Target: a transverse strain of 0.77 % for Al2In2P3N (Pmm2), within 0.08 %, set by strain along [010] under uniaxial stress. Runs use r2SCAN+SOC in the unnamed code. Calculations are available only at -3, -1.5, +1.5 and +3 %.

At -1.5 %, the first result is 0.41 %.

So far the value is too low, and a crystal that is stretched in one direction usually shrinks across it. This points to -3 %, which gives 0.81 %.

The target 0.77 % is met within the tolerance, which ends the search after two runs.

Between the runs, interpolation gives 0.77 % at about -2.85 %.